Using GPAW 26.7.0 with PBE, we go through 11 crystals of space group Pnma that contain oxygen, one at a time, to find a minimum direct gap of 3.8 eV within 0.2 eV. Before these calculations, all structures had been relaxed with PBEsol. Below, each candidate is listed with its mean atomic mass, which we already know.

\begin{tabular}{lr}
\hline
candidate & mean atomic mass (u) \\
\hline
Al2SiO5 & 20.26 \\
Al2O3 & 20.39 \\
V2PbO6 & 45.01 \\
SnTeO4 & 51.72 \\
SiO2 & 20.03 \\
YHO2 & 30.48 \\
Al2SnO5 & 31.58 \\
PbZrO3 & 69.28 \\
CaTiO3 & 27.19 \\
MgSiO3 & 20.08 \\
KSbO3 & 41.77 \\
\hline
\end{tabular}

Earlier results for crystals of space group Pnma that contain oxygen show that those with a higher mean atomic mass mostly have a smaller minimum direct gap. We use this to guide the choice.

The first candidate is SiO2, with a minimum direct gap of 5.7 eV. We need to come down, so we try a higher mean atomic mass: Al2SnO5 at 31.58 u, which gives 2.7 eV. Drawing a straight line through the two latest results suggests a mean atomic mass of about 27.34 u. The closest remaining candidate is CaTiO3 (27.19 u), which gives 2.5 eV. The rule of thumb does not hold for CaTiO3, whose result moved away from the target. Other factors besides the mean atomic mass matter, so we carry on. We need to go up, so we try a lower mean atomic mass: MgSiO3 at 20.08 u, which gives 5.9 eV. The last two results, joined by a straight line, call for a mean atomic mass of about 24.47 u. We take Al2O3, the nearest remaining match at 20.39 u, and get 3.7 eV. This is close enough, so the search ends with this crystal after five runs.